Searching crystals of space group I4/mmm for a chosen mean nearest-neighbour distance

We have 9 crystals of space group I4/mmm and want one with a mean nearest-neighbour distance of 2.56 Å, give or take 0.02 Å. Each candidate gets its own SevenNet-l3i5 calculation in SevenNet 0.13.0. The following table gives the known mean atomic mass of each candidate.

```
candidate  mean atomic mass (u)
KFe2As2                    60.1
Al6Co                      31.5
CoNi3                      58.8
LaPd2As2                  100.3
BaCu2As2                   82.9
BaRuBi2                   164.1
Li4CuF5                    18.6
AlNi7                      54.7
BaVBi2                    151.6
```

Earlier data on crystals of space group I4/mmm suggest that the mean atomic mass and the mean nearest-neighbour distance rise together: a higher mean atomic mass mostly comes with a larger mean nearest-neighbour distance. The choice of candidates follows this. The search starts with BaCu2As2. Its mean nearest-neighbour distance is 2.68 Å. To bring the value down, we try KFe2As2, with a mean atomic mass of 60.1 u, which is lower. It returns 2.56 Å. The result meets the target of 2.56 Å, so this crystal is the answer.